## Picking a crystal with a set effective hole mass from crystals of four elements

Calculations with RPBE, run in GPAW 26.7.0, are made one candidate at a time to find which of 10 crystals of four elements reaches an effective hole mass of 0.48 mₑ, within 0.07 mₑ. Structural relaxation was done beforehand, with PBEsol.

Below, the band gap of each candidate is given as found in earlier calculations.

| candidate | structure | band gap (eV) |
|---|---|---|
| NbAlSi2O8 | I-4m2 | 3.228 |
| AlGaInP3 | P3m1 | 1.283 |
| ScGa3In2N6 | Pm | 0.648 |
| CaZr2PbO6 | Amm2 | 3.318 |
| ScAlInN3 | P2_1 | 2.539 |
| SiGe4SnN8 | C2/m | 1.528 |
| AlGa3In2N6 | Cm | 1.210 |
| MgPb2SeS2 | P-3m1 | 0.413 |
| Ba2ZrHfO6 | Fm-3m | 3.443 |
| ScNbSi2O8 | I-4m2 | 3.014 |

Earlier results indicate that, for crystals of four elements, the effective hole mass is mostly larger where the band gap is larger. The choice of candidates follows this pattern.

First in line is ScNbSi2O8, with a calculated value of 2.53 mₑ. Too high. A smaller band gap should help, so MgPb2SeS2 (0.413 eV) comes next and yields 0.25 mₑ. A linear estimate from the last two results places the target near a band gap of 0.675 eV. The closest remaining candidate is ScGa3In2N6 (0.648 eV), which yields 0.59 mₑ. No match was found. The expected band gap lies between 0.413 eV and 0.648 eV, based on the results collected and on the rule that steered the search. None of the candidates not yet tried falls inside this interval. The one that came closest was ScGa3In2N6, with 0.59 mₑ.